The question addressed here is which of 10 sheets that contain bromine has an ionisation energy of 7.33 eV, within 0.09 eV. The ionisation energy is calculated with PBE+D3(BJ) in VASP, one candidate at a time.

Earlier calculations provide the mean nearest-neighbour distance for each candidate, as given in the following table.

| candidate | form | mean nearest-neighbour distance (Å) |
|---|---|---|
| CuTeBr | single layer | 2.507 |
| Cd3HgBr3Cl5 | single layer | 2.700 |
| BiBr3 | 2 layers | 2.888 |
| GdYBr6 | 2 layers | 2.801 |
| Zn2AsBr | single layer | 2.448 |
| Mg2SnBr6 | single layer | 2.717 |
| GaSBr | single layer | 2.462 |
| CdBr2 | 3 layers | 2.800 |
| HfBrN | single layer | 2.328 |
| Bi2BrClO2 | 2 layers | 2.590 |

Among sheets that contain bromine, a larger mean nearest-neighbour distance has mostly gone with a higher ionisation energy in earlier results, and the search makes use of this. A first calculation for GaSBr yields 6.35 eV. With the value too low, Bi2BrClO2 is chosen next for its larger mean nearest-neighbour distance of 2.590 Å. Its result is 7.23 eV. This is too low, so a crystal with a larger mean nearest-neighbour distance is taken next: Cd3HgBr3Cl5, whose mean nearest-neighbour distance is 2.700 Å. It gives 7.38 eV. Having reached the target after three runs, the search ends with this crystal.